Goal: among 13 crystals that contain titanium, find one with a maximum zone-centre phonon frequency without LO shift of 316 cm⁻¹ (tolerance 10 cm⁻¹). Each candidate is calculated separately in UPET at the PET-OMat-S level. Listed here: bulk modulus for every candidate, taken from earlier calculations.

```
candidate,bulk modulus (GPa)
Ti2AlPt2P (R3m),137.5
TiAlCN (P4/mmm),243.9
ZrHfTi2N4 (P4/mmm),257.8
ZrTi2NbSi4 (Pm),151.2
ZrTi2VN4 (P2/m),251.6
TiTaMo2 (P4/mmm),187.8
Ti2CoSi (F-43m),154.4
TiVMnRu (P4mm),209.9
Ti3Ta5C4 (P3m1),200.3
HfTiNbWN4 (P2/m),293.4
Ti2Al3PtRu4 (R3m),204.0
HfTi2MnO6 (R3),172.2
Ti5Te2Se2 (C2/m),67.2
```

Guide for the choice: in earlier results for crystals that contain titanium, bulk modulus and maximum zone-centre phonon frequency without LO shift mostly rise together. The first calculation, for Ti2CoSi, gives 327 cm⁻¹. To bring the value down, ZrTi2NbSi4 is chosen (bulk modulus 151.2 GPa, lower). Result: 430 cm⁻¹. The rule of thumb fails for ZrTi2NbSi4: its result lies further off. The bulk modulus is only a rough guide. To bring the value down, Ti2AlPt2P is chosen (bulk modulus 137.5 GPa, lower). Result: 320 cm⁻¹. This crystal fits the target, and the search ends after three runs.